The aim is to identify, from 13 films with (11-20) faces that contain arsenic, a crystal whose surface energy equals 0.668 J/m² with a tolerance of 0.020 J/m². Candidates are calculated one after another with PBE in GPAW. Previously computed values of the mean nearest-neighbour distance are collected for all candidates in the following table.

| candidate | crystal structure | film | mean nearest-neighbour distance (Å) |
|---|---|---|---|
| Ga2InBiAs2(11-20) | P3m1 | 4.3 Å | 2.547 |
| ZnSiAsP(11-20) | R3m | 9.7 Å | 2.331 |
| NaSn2As2(11-20) | R-3m | 8.1 Å | 2.745 |
| BeGeAsP(11-20) | R3m | 9.5 Å | 2.238 |
| In2AsP(11-20) | R3m | 4.3 Å | 2.546 |
| CoNiSi2As2(11-20) | R3m | 6.1 Å | 2.348 |
| Al3AsP2(11-20) | P3m1 | 5.9 Å | 2.376 |
| InAs(11-20) | wurtzite | 6.5 Å | 2.656 |
| MgSnAs2(11-20) | R3m | 8.6 Å | 2.580 |
| In2SbAs(11-20) | P3m1 | 9.0 Å | 2.700 |
| AlGa3SbAs3(11-20) | P3m1 | 8.3 Å | 2.490 |
| Ti2GaAs3(11-20) | P-6m2 | 7.2 Å | 2.489 |
| K4BeAsP(11-20) | R3m | 5.7 Å | 2.629 |

Among films with (11-20) faces that contain arsenic, previous calculations show that a larger mean nearest-neighbour distance generally accompanies a lower surface energy. The selection is informed by this correlation.

We begin with In2SbAs(11-20), for which the surface energy is 0.305 J/m². As this falls short of the target, a crystal with a smaller mean nearest-neighbour distance is chosen next: Al3AsP2(11-20), with 2.376 Å, which gives 0.869 J/m². Joining the two most recent results with a straight line indicates a mean nearest-neighbour distance of roughly 2.491 Å. AlGa3SbAs3(11-20), at 2.490 Å, is the closest remaining choice and returns 0.442 J/m². From a linear estimate through the last two points, the target should lie at a mean nearest-neighbour distance of approximately 2.430 Å. We therefore calculate Ti2GaAs3(11-20) (2.489 Å), the nearest remaining candidate, obtaining 0.726 J/m². The search concludes without identifying a suitable crystal. The data gathered so far, together with the search criterion, place the required mean nearest-neighbour distance in the range 2.489 Å to 2.490 Å, yet no candidate still awaiting calculation lies in this range. The nearest value, 0.726 J/m², belongs to Ti2GaAs3(11-20).